The ionisation energy of PtS2 (single layer) is to be brought to 6.345 eV (tolerance 0.005 eV) by varying the biaxial strain in its plane. Each run uses PBE in VASP 6.6.1. Runs can be set up at 0, +1.2, +2.4 and +4.8 %. Intermediate settings are not possible.

The first calculation, at +4.8 %, yields 6.222 eV. The starting setting was the end of the available range, and its value was too low. The search can move in one direction only. Next: +1.2 %, giving 6.330 eV. Not yet far enough. Continuing in the same direction to 0 % gives 6.342 eV. The target was 6.345 eV, and this result is within tolerance. Done.